For TaAl3 (I4/mmm), we search for the pressure that gives a lattice parameter a of 3.826 Å, with a tolerance of 0.004 Å. The calculations use PBEsol in the unnamed code. Calculations are limited to this set: 0, 3, 6 and 9 GPa.

Our starting point is 9 GPa, with a result of 3.757 Å. We know that pressure usually shortens the lattice parameters. With the current value too low, that points towards 6 GPa, and the run there gives 3.779 Å. Fitting a straight line to the last two points gives about -0.4 GPa. The closest setting we can use is 0 GPa, with a result of 3.829 Å. That falls within the tolerance, so the search is finished.